We have 12 crystals that contain cobalt. We want one whose net spin moment per atom outside the frozen 4f shells is 0.21 μB, give or take 0.03 μB. Candidates are calculated one by one with PBE in VASP.

Below is the volume per atom for each candidate. These values come from earlier calculations.

```
candidate           volume per atom (Å³)
HoCo4Sb12 (Im-3)                    22.9
Ho3Co3As5 (C2/m)                    18.5
LiDy2Co2 (P4/mbm)                   19.1
Sm2TmAl9Co2 (Immm)                  18.2
Ho3Ga3Co (Pnma)                     20.8
PrFeCo3B (P6/mmm)                   13.1
Tb2Co7B3 (P6/mmm)                   11.6
Ho3Co11C4 (P6/mmm)                  11.4
Pr3Co13B2 (P6/mmm)                  13.4
Ho2Ga9Co3 (Cmcm)                    15.8
Tm2Co2Hg (P4/mbm)                   19.1
TmCoP (Pnma)                        15.3
```

We use a rule from earlier results for crystals that contain cobalt. A larger volume per atom usually comes with a smaller net spin moment per atom outside the frozen 4f shells. This guides the choice.

1. We begin with LiDy2Co2. It gives 0.00 μB.
2. A smaller volume per atom should bring the value up. So we try Ho2Ga9Co3, at 15.8 Å³. The result is 0.00 μB.
3. The result is below the target. We move to PrFeCo3B, with a smaller volume per atom of 13.1 Å³. Its result is 0.74 μB.
4. The last two results, joined by a straight line, point to a volume per atom of roughly 15.0 Å³. Next: TmCoP (15.3 Å³), result 0.20 μB.

This crystal meets the target of 0.21 μB. The search is complete.